Among 8 crystals of space group P31m, one with a band gap of 0.995 eV to within 0.100 eV is sought. Each candidate in turn is calculated with PBEsol in ABINIT 10.8.3.

From earlier calculations, the formation energies of the candidates are as follows.

```
candidate      formation energy (eV/atom)
Ga3B2SbAs3N3                       0.0021
Mg3Zn3Te5Se                       -0.6167
Mg3Zn3TeSe5                       -0.8739
Al2InB3N6                         -0.6896
Ga6AsN5                           -0.4315
In6AsN5                            0.0222
Al2Ga3SbAs3N3                     -0.0318
Al6AsN5                           -1.1845
```

Since earlier results for crystals of space group P31m mostly pair a higher formation energy with a smaller band gap, the candidates are chosen accordingly.

For Ga3B2SbAs3N3, the first candidate, the calculated band gap is 0.000 eV. The result is too low. The next candidate therefore has a lower formation energy: Mg3Zn3Te5Se, at -0.6167 eV/atom, which gives 1.023 eV. This crystal meets the target, and the search ends after two runs.